Runs with r2SCAN in VASP 6.6.1 are used to find the biaxial strain in its plane at which ZrSn3S8 (single layer) reaches a minimum direct gap of 1.41 eV. A deviation of up to 0.01 eV is accepted. Calculations are available only at -2.4, -1.2, 0, +1.2 and +2.4 %.

The first run is at 0 %. It gives 1.56 eV. This is above the target. A second point is needed to see the trend. At +1.2 % the value is 1.48 eV. By a straight line through the last two results, the target lies at about +2.2 %. Of the available settings, +2.4 % is nearest. It yields 1.41 eV. This value is close enough to the target. The search is complete.